### Finding the biaxial strain in the (001) plane that gives Al2Ir (P4/mmm) a chosen volume per atom

We want the biaxial strain in the (001) plane that brings the volume per atom of Al2Ir (P4/mmm) to 17.59 Å³. A deviation of up to 0.04 Å³ is accepted. The runs use MACE-MPA-0, in MACE 0.3.16. Calculations can be run at 0, +1, +2 and +3 %, and at no other setting.

Run one, at 0 %, returns 17.01 Å³.

So far the value is too low. Since stretching a crystal usually gives it more volume, the search moves to +2 %. The result is 17.58 Å³.

That is close enough to 17.59 Å³. The search stops after two runs.